At which pressure does CsInO2 (P6_3/mmc) attain a mean nearest-neighbour distance of 2.37 Å, within 0.01 Å? PBE calculations in SIESTA address this. We considered exclusively the values 0, 4, 8 and 16 GPa.

Initially, at 0 GPa, the value is 2.48 Å.

Because pressure usually brings the atoms closer together, a result that is too high points to 4 GPa as the next setting. This run gives 2.44 Å.

Linear estimation from the last two points suggests about 11.0 GPa, so 8 GPa is run next, yielding 2.42 Å.

A straight line through the last two runs reaches the target near 18.0 GPa. The nearest available setting, 16 GPa, gives 2.37 Å.

The result agrees with the target of 2.37 Å within the tolerance, and the search is complete.